# Screening of crystals of space group Pa-3 for a target mean nearest-neighbour distance

Which of 10 crystals of space group Pa-3 has a mean nearest-neighbour distance of 2.406 Å within 0.008 Å? To answer this, the mean nearest-neighbour distance was calculated candidate by candidate using GFN1-xTB in tblite.

The candidates and their known values of mean atomic mass are given in the table below.

```
candidate  mean atomic mass (u)
WSe2                      113.9
InP                        72.9
AlAs                       51.0
ZrS2                       51.8
InAs                       94.9
GaAs                       72.3
RuO2                       44.4
ZrSe2                      83.1
TiS2                       37.3
PtSe2                     117.7
```

Within crystals of space group Pa-3, earlier results link a higher mean atomic mass to a larger mean nearest-neighbour distance in most cases. The candidates were chosen on this basis.

Starting with WSe2, the mean nearest-neighbour distance comes out as 2.543 Å. The value lies above the target. InAs, whose mean atomic mass is lower at 94.9 u, was calculated next and gives 2.599 Å. Contrary to the expected trend, the result for InAs is further from the target. The mean atomic mass is therefore not all that counts. Further candidates were calculated. To lower the result, a candidate with a lower mean atomic mass was selected: GaAs, with 72.3 u. It gives 2.444 Å. This is above the target, so a crystal with a lower mean atomic mass was chosen next: ZrS2, whose mean atomic mass is 51.8 u. It gives 2.576 Å. ZrS2 moved the result away from the target. The mean atomic mass thus does not fully govern the outcome, and the search was continued. Since the value exceeds the target, TiS2 was taken next because of its lower mean atomic mass of 37.3 u. The result is 2.401 Å. With this result within the tolerance, the search is complete. It required five runs.